The aim is to find the share of Ga replaced by Al at which Ga5InN6 (Cm) has a formation energy of −0.875 eV/atom, to within 0.060 eV/atom. Each trial setting is calculated with PBEsol using SIESTA 5.4.2. Runs are available at 0, 20, 60, 80 and 100 % and at no other settings.

At 80 %, the starting point, the calculation yields −1.207 eV/atom. The value lies below the target. One point does not show the direction of change, so we try 20 % next and get −0.758 eV/atom. The target is bracketed by the runs at 20 % and 80 %. A run at 60 %, in between, gives −1.058 eV/atom. We therefore have to stop without a setting that meets the target. The results for 20 % and 60 % bracket the target of −0.875 eV/atom, but both miss the tolerance. 20 % comes closest, giving −0.758 eV/atom. A straight line between the two results crosses the target at about 36 %.